# Searching films with (11-20) faces for a chosen net spin moment per atom

The goal was to find, among 11 films with (11-20) faces, a crystal with a net spin moment per atom of 0.40 μB, give or take 0.04 μB. Candidates were calculated one by one with PBEsol in GPAW. Below are the candidates together with their mean nearest-neighbour distance, as found in earlier calculations.

```
candidate        crystal structure                    film  mean nearest-neighbour distance (Å)
CrCuSe2(11-20)                 R3m                   5.5 Å                               2.3689
Ti2CoO3(11-20)                   –  8 Å, Co at the surface                               2.0479
ZnCoTe2(11-20)                 R3m                   6.2 Å                               2.4733
Co3Ge2(11-20)                P-6m2                   7.8 Å                               2.3313
CoRh(11-20)                   R-3m                   7.8 Å                               2.4579
AlCo(11-20)                   R-3m                   6.7 Å                               2.4160
Al2CoCu3(11-20)               R-3m                   3.9 Å                               2.4099
KCrS2(11-20)                  R-3m                   7.2 Å                               2.4986
CrCdTeS(11-20)                P3m1                   7.6 Å                               2.4934
Ta2MnB6(11-20)                   –  9 Å, Mn at the surface                               1.9411
MnCdTe2(11-20)               P-3m1                   6.2 Å                               2.7158
```

For films with (11-20) faces, earlier results suggested that a larger mean nearest-neighbour distance usually meant a larger net spin moment per atom, so the search followed that lead. ZnCoTe2(11-20) was calculated first. Its net spin moment per atom came to 0.48 μB. The value was too high, pointing to a smaller mean nearest-neighbour distance. The next candidate, AlCo(11-20) with 2.4160 Å, gave 0.38 μB. This crystal met the target, and the search ended there.